We searched among 12 crystals of space group P-4m2 for one with a bulk modulus of 109 GPa, within 5 GPa, calculating the bulk modulus of one candidate at a time with PBEsol in VASP. The volume per atom of each candidate was already known from earlier calculations and is listed below.

| candidate | volume per atom (Å³) |
|---|---|
| Ti2Pt2SiGe | 16.9 |
| MgCdSe2 | 27.2 |
| Si7C | 17.3 |
| AlIn5P6 | 24.5 |
| GaInSb2 | 31.6 |
| GaInP2 | 22.6 |
| HgCdSe2 | 28.6 |
| TaW7 | 16.2 |
| SiSnC2 | 12.9 |
| ZnCd3Te4 | 32.6 |
| In3AgAs2Se2 | 27.8 |
| Mg2AgAuSb2 | 22.5 |

For crystals of space group P-4m2, earlier results indicated that a larger volume per atom mostly went with a lower bulk modulus. We used this to choose among the candidates.

1. Starting with MgCdSe2, we found a bulk modulus of 50 GPa.
2. Since the value was below the target, the search moved to a smaller volume per atom with Mg2AgAuSb2, at 22.5 Å³, which gave 73 GPa.
3. The linear estimate from the last two runs was a volume per atom of about 15.1 Å³. Among the crystals left, TaW7, at 16.2 Å³, was nearest, and its calculation gave 306 GPa.
4. Being too high, the result led to the choice of Si7C, a crystal with a larger volume per atom of 17.3 Å³, which yielded 108 GPa.

With the value inside the tolerance around the target of 109 GPa, this crystal was the answer, found after four runs.